For B3PN2 (Imm2), find the strain along [100] under uniaxial stress that gives a band gap of 1.22 eV, within 0.02 eV. Method r2SCAN, program VASP 6.6.1. Settings other than -1.6, -0.8, 0, +0.8 and +1.6 % cannot be run.

Start at 0 %, giving 1.03 eV.

Below target, direction unknown. Second run at -0.8 %: 0.92 eV.

A straight line through the last two runs reaches the target near +1.38 %. The nearest available setting is +1.6 %, which gives 1.21 eV.

That meets the target of 1.22 eV within tolerance after three runs. Search complete.